## Y (hcp): density against pressure

We look for the pressure at which Y (hcp) has a density of 5.041 g/cm³. A deviation of up to 0.020 g/cm³ is accepted. Each run is a PBEsol calculation with the unnamed plane-wave code. Only the settings 0, 1.5, 3 and 4.5 GPa are available for runs.

Starting point: 0 GPa. This gives 4.707 g/cm³. The last result is too low. The relevant physics is that pressure raises the density. 3 GPa lies on the side this suggests. Its result is 5.029 g/cm³. That is within the tolerance of the target. The search ends here.